# The effective hole mass of crystals that contain phosphorus and the closest match to a target

Of 11 crystals that contain phosphorus, one is sought whose effective hole mass comes to 0.258 mₑ, within 0.010 mₑ. Each candidate is calculated in turn with SCAN in VASP.

From earlier calculations, the candidates have the following values of band gap:

```
candidate	structure	band gap (eV)
Al2InP3	I-4m2	1.872
AlGa2As2P	P3m1	1.337
YAlAsP	R3m	1.718
ZnAlPS	R3m	2.550
B5As2P3	R3m	1.244
AlTlAsP	R3m	0.386
Al2BP3	P3m1	1.345
InBAsP	Pmn2_1	0.481
GaIn4AsP4	Imm2	0.800
InP	zinc blende	0.992
InB2PN2	P3m1	0.631
```

Earlier results for crystals that contain phosphorus show that those with a larger band gap mostly have a larger effective hole mass. This guides the choice among the candidates.

The calculation for Al2BP3 comes first and yields 0.355 mₑ. Too high, so the search moves to a smaller band gap. The choice is GaIn4AsP4, with 0.800 eV, which gives 0.148 mₑ. A linear estimate from the last two results points to a band gap of about 1.090 eV. The closest remaining candidate is InP, at 0.992 eV, which gives 0.158 mₑ. Since the value lies below the target, AlGa2As2P is chosen next for its larger band gap of 1.337 eV. It yields 0.166 mₑ. After four runs, no crystal has been found. The results and the guiding rule place the band gap of the wanted crystal between 1.337 eV and 1.345 eV. None of the remaining candidates has a band gap in this interval. The nearest value, 0.166 mₑ, belongs to AlGa2As2P.